**Target isotopically pure lattice thermal conductivity at 300 K among crystals of three elements**

The aim was to find which of 12 crystals of three elements had an isotopically pure lattice thermal conductivity at 300 K of 12 W/(m K), within 2 W/(m K). The isotopically pure lattice thermal conductivity at 300 K was calculated for one candidate at a time with PBEsol in the unnamed plane-wave code.

The table below lists the known mean atomic mass of each candidate.

| candidate | structure | mean atomic mass (u) |
|---|---|---|
| MgZrN2 | R-3m | 35.89 |
| Cu2SnS3 | Imm2 | 57.00 |
| Ca2SnO4 | Imma | 37.55 |
| Si3GeO8 | Pmmm | 23.74 |
| MgCdTe2 | Pmc2_1 | 97.98 |
| Cd4Te3S | P-43m | 108.06 |
| Ga3In2Sb5 | R3m | 104.76 |
| Al3Sb2P | Imm2 | 59.24 |
| Ga3AlAs4 | Amm2 | 66.98 |
| MgZn5Se6 | Pmm2 | 68.75 |
| Al2In3Sb5 | I-4m2 | 100.72 |
| Ge2SiN4 | R3m | 32.77 |

The candidates were ordered using earlier results for crystals of three elements: in those, a higher mean atomic mass mostly meant a lower isotopically pure lattice thermal conductivity at 300 K.

Cd4Te3S came first and gave an isotopically pure lattice thermal conductivity at 300 K of 4 W/(m K). Since the value fell short of the target, MgCdTe2, with its lower mean atomic mass of 97.98 u, was taken next, giving 4 W/(m K). The value was below the target. A lower mean atomic mass was needed, and MgZn5Se6, at 68.75 u, gave 12 W/(m K). That result was within the tolerance, and the search among the crystals ended with this one.